Zn3Hg2Te3S2 (Cm): the share of Zn replaced by Mg that gives a chosen density

This section asks which share of Zn replaced by Mg gives Zn3Hg2Te3S2 (Cm) a density of 6.0 g/cm³, within 0.1 g/cm³, and answers it with SevenNet-l3i5+D3(BJ) calculations in SevenNet. Calculations can be done at 0, 33.3, 50, 83.3 and 100 % and at no other setting.

At 50 %, the first run gives 5.7 g/cm³. Too low as it stands, the result leaves the direction open, so a second run is made at 83.3 %, giving 5.4 g/cm³. Since the last step moved away from the target, the next run is at 33.3 %, on the opposite side, and yields 6.0 g/cm³. This agrees with 6.0 g/cm³ to within the tolerance, and the search is complete.

The runs discussed so far appear in the table below, in chronological order.

```
share replaced (%),density (g/cm³)
50,5.7
83.3,5.4
33.3,6.0
```